### A wanted surface energy for Si3GeC2 (I-4m2): finding the right thickness of a film with (100) faces

The task is to find the thickness of a film with (100) faces at which Si3GeC2 (I-4m2) has a surface energy of 1.518 J/m², within 0.008 J/m². For this, calculations are made with PET-MAD-S 1.6 in UPET. It should be kept in mind that runs are possible at 4.9, 6.5, 8.1 and 9.8 Å and at no other settings.

To begin with, a calculation is made at 4.9 Å. It gives 1.683 J/m². The search was started at an extreme setting, and the result came out too high. Only one direction is left open. With 6.5 Å, the next run yields 1.536 J/m². The value has moved towards the target, but not far enough. So the setting is moved further in the same direction, to 8.1 Å, where 1.515 J/m² is obtained. The target is therefore met within the tolerance, and the search ends here after three runs.